Screening crystals that contain selenium for a chosen formation energy

Among 11 crystals that contain selenium, we look for a formation energy of -0.39 eV/atom within 0.06 eV/atom. Candidates are run one after another, with RPA@r2SCAN in VASP. The relaxed structures come from r2SCAN.

The mean atomic mass of each candidate is already known:

\begin{tabular}{lrr}
\hline
candidate & structure & mean atomic mass (u) \\
\hline
MgSe & wurtzite & 51.64 \\
HgSe & rock salt & 139.78 \\
MgSe & NiAs type & 51.64 \\
PbSe2 & I4/mcm & 121.71 \\
InSe & rock salt & 96.90 \\
HgSe & wurtzite & 139.78 \\
HgSe & P6\_3/mmc & 139.78 \\
MgCdSe2 & R3m & 73.66 \\
La2HSeSF & P3m1 & 68.14 \\
ZnSe & zinc blende & 72.18 \\
GaSe & rock salt & 74.35 \\
\hline
\end{tabular}

For crystals that contain selenium, those with a higher mean atomic mass mostly have a higher formation energy. We use this to choose the next candidate. We calculate MgSe (NiAs type) first and get -1.51 eV/atom. Below target. InSe has a higher mean atomic mass, 96.90 u, and gives -0.51 eV/atom. This is too low, so we pick a crystal with a higher mean atomic mass: PbSe2, at 121.71 u. It gives -0.41 eV/atom. This crystal is the one we were looking for.